For In2CdO4 (spinel), the share of In replaced by Al is varied until the calculated band gap equals 1.115 eV within 0.070 eV. All runs use PBE in Quantum ESPRESSO 7.5. Calculations are available only at the settings 0, 25, 50, 75 and 100 %.

The initial run is made at 75 % and gives 1.792 eV. Since the result is too high and its dependence on the setting is not yet known, a second calculation is made at 50 %, giving 1.384 eV. A straight line fitted to the previous two runs crosses the target at about 34 %. The next calculation uses the closest available setting, 25 %, and yields 1.079 eV. This is close enough to the target of 1.115 eV, and the search stops.